How the biaxial strain in the (001) plane can be chosen to give In2Ag8AuSb (Amm2) a set strain normal to the plane

Our aim is to find the biaxial strain in the (001) plane at which In2Ag8AuSb (Amm2) has a strain normal to the plane of -1.733 %, within 0.200 %. To this end we carry out a series of PBE calculations in VASP 6.6.1. The calculations, however, can be carried out only at -1.6, -0.8, +0.8 and +1.6 %, so any answer has to come from among these settings.

The first run, at -1.6 %, gives 2.053 %. To correct a value that is too high, we use the fact that a crystal that is stretched in a plane usually gets thinner across it. It points to -0.8 % as the next setting, for which we find 1.014 %. A straight line through the last two runs reaches the target at about +1.32 %. The nearest available setting is +1.6 %, which gives -1.810 %. This meets the target of -1.733 % within the tolerance, which brings the search to an end.